### Screening single layers that contain bromine by in-plane Young's modulus

Of 8 single layers that contain bromine, we looked for one with an in-plane Young's modulus of 15.1 N/m to within 2.0 N/m, calculating the in-plane Young's modulus with PET-OMAD-S in UPET for one candidate at a time. Values of mean nearest-neighbour distance for all candidates were already available from earlier calculations:

```
candidate  mean nearest-neighbour distance (Å)
Ge2BrN                                  2.1654
PbBrF                                   2.7317
Sn2BrN                                  2.3705
Zn2PBr                                  2.3488
PbBr2                                   3.0281
CdPb2Br6                                2.8357
HfBrN                                   2.3600
Pb2BrN                                  2.4484
```

The choice was guided by earlier results for single layers that contain bromine: a larger mean nearest-neighbour distance mostly went with a lower in-plane Young's modulus.

First, Sn2BrN was calculated and gave 64.6 N/m.

The result was above the target, so CdPb2Br6 came next, at a larger mean nearest-neighbour distance of 2.8357 Å. It gave 15.9 N/m.

This crystal was the one sought, which ended the search.